Finding the share of Te replaced by Se that gives Te (Pm-3m) its wanted density

At which share of Te replaced by Se does the density of Te (Pm-3m) reach 6.38 g/cm³, within 0.03 g/cm³? Calculations with PBEsol in VASP answer this. The available runs use 0, 25, 50, 75 and 100 %, and nothing lies in between.

The first run, at 75 %, gives 6.31 g/cm³. The result lies below the target, and one run leaves the direction open. We therefore calculate at 50 % and find 6.39 g/cm³. The result falls within the tolerance, which completes the search. Between the runs, the value would equal 6.38 g/cm³ exactly at about 53.1 %.